This search asks which strain along [010] under uniaxial stress gives ZrO2 (Pca2_1) a uniaxial stress of −7.8 GPa, to within 0.9 GPa. Each step is a PBE calculation in VASP 6.6.1. Only the settings -3, -1.5, +1.5 and +3 % are available for calculation.

Starting at +3 %, we get 9.1 GPa. The current value is too high. It is known that more stretching needs more tensile stress, so the search shifts to −1.5 % and finds −4.3 GPa.

A straight line through the last two runs reaches the target at about −2.7 %. The nearest available setting is −3 %, and it gives −8.3 GPa. That meets the target of −7.8 GPa within the tolerance, so no further runs are needed.